Finding a target volume per atom among crystals of three elements

Target: a volume per atom of 10.759 Å³ ± 0.700 Å³, among 9 crystals of three elements. Each volume per atom is calculated individually with LDA in CP2K.

The candidates and their known mean atomic masses are listed here.

| candidate | mean atomic mass (u) |
|---|---|
| Ga4BiSb3 (Pmm2) | 106.6 |
| Al3BN4 (Cm) | 18.5 |
| Sn2TeSe (P4mm) | 111.0 |
| MgTi2O5 (Cmcm) | 25.0 |
| YInN2 (R-3m) | 57.9 |
| TiCoSb (half-Heusler) | 76.2 |
| GaIn3O6 (R3) | 51.0 |
| AlInAs2 (R3m) | 72.9 |
| Ti2CO (R-3m) | 30.9 |

The choice of candidate follows a trend seen in earlier results for crystals of three elements: a higher mean atomic mass mostly comes with a larger volume per atom.

For AlInAs2, the first candidate, the calculated volume per atom is 24.859 Å³. That is too high, so a crystal with a lower mean atomic mass comes next: Al3BN4, with a mean atomic mass of 18.5 u. It gives 9.027 Å³. From a linear estimate, the target lies at a mean atomic mass of about 24.5 u. Among the candidates left, MgTi2O5 is closest with 25.0 u, giving 11.069 Å³. This crystal meets the target of 10.759 Å³ within tolerance, so the search stops.